The search covers 10 crystals of space group R3. For each candidate, SIESTA calculates the formation energy with PBE. The target is -0.6638 eV/atom, with a tolerance of 0.0800 eV/atom.

Each candidate has a volume per atom from earlier calculations. These values are collected in the following table.

| candidate | volume per atom (Å³) |
|---|---|
| ScTiBi2O6 | 13.280 |
| Co3PdSi4 | 11.801 |
| Ru4Ge3Sn | 15.633 |
| Y2ScAlO6 | 11.799 |
| AlGa5Sb3P3 | 25.760 |
| CoNi3Si4 | 11.339 |
| Co3IrSi4 | 11.706 |
| Co4Si3Ge | 11.377 |
| PdPt3BiSb7 | 24.227 |
| Nb3AlCuMo3 | 16.145 |

In earlier results for crystals of space group R3, the volume per atom and the formation energy mostly rise together. Candidates with a larger volume per atom are therefore expected to have a higher formation energy. This guides the choice.

The search starts with Nb3AlCuMo3. The result is -0.0299 eV/atom. The target is lower than this result. The next choice is ScTiBi2O6, whose volume per atom is smaller, at 13.280 Å³. It gives -2.2296 eV/atom. A linear estimate from the last two results points to a volume per atom of about 15.319 Å³. The closest remaining candidate is Ru4Ge3Sn, with 15.633 Å³. Its result is -0.1192 eV/atom. No crystal meeting the target of -0.6638 eV/atom was found. The search rule and the computed results narrow the volume per atom to the range from 13.280 Å³ to 15.633 Å³. None of the candidates not yet computed lies within that range. The closest computed value was -0.1192 eV/atom, for Ru4Ge3Sn.